We searched among 9 crystals that contain lanthanum for one with a mean nearest-neighbour distance of 2.12 Å, within 0.02 Å, calculating the mean nearest-neighbour distance of one candidate at a time with LDA in VASP. The known mean atomic mass of each candidate is given below.

\begin{tabular}{lr}
\hline
candidate & mean atomic mass (u) \\
\hline
LaPd2As2 (I4/mmm) & 100.3 \\
BaLaZr2O6 (Fm-3m) & 55.5 \\
LiLa4CuO8 (Cmmm) & 53.9 \\
LaIrGe3 (I4mm) & 109.8 \\
LaB6 (Pm-3m) & 29.1 \\
La2ScAlO6 (P-6m2) & 44.6 \\
Sr2LiLaTi4O12 (I4/mmm) & 35.2 \\
La2TiRuO6 (P4/mmm) & 52.3 \\
LaLu3N4 (Pm-3m) & 90.0 \\
\hline
\end{tabular}

Among crystals that contain lanthanum, earlier results showed that the mean nearest-neighbour distance was mostly larger where the mean atomic mass was higher. The search followed this trend. A first run was made for Sr2LiLaTi4O12, giving 2.08 Å. Since the value was below the target, the search moved to a higher mean atomic mass with La2ScAlO6, at 44.6 u, which gave 2.03 Å. Against expectation, La2ScAlO6 took the result further from the target. This showed that more than mean atomic mass was involved, and the search continued. Since the value was below the target, the search moved to a higher mean atomic mass with LiLa4CuO8, at 53.9 u, which gave 2.11 Å. This crystal fell within the tolerance, so the search was complete after three runs.